At which strain along [110] under uniaxial stress does the transverse strain of YN (rock salt) reach -0.287 %, within 0.030 %? Calculations with PBE in GPAW answer this. Runs could be performed at -1.6, -0.8, +0.8 and +1.6 % and at no other settings.

The search begins at +0.8 %, which gives -0.153 %.
Here the value was too high, and a crystal that is stretched in one direction usually shrinks across it. The next setting chosen on that basis was +1.6 %, giving -0.303 %.
The result falls within the tolerance, which concluded the search.
Between the runs, interpolation gives about +1.515 % as the point where -0.287 % is reached exactly.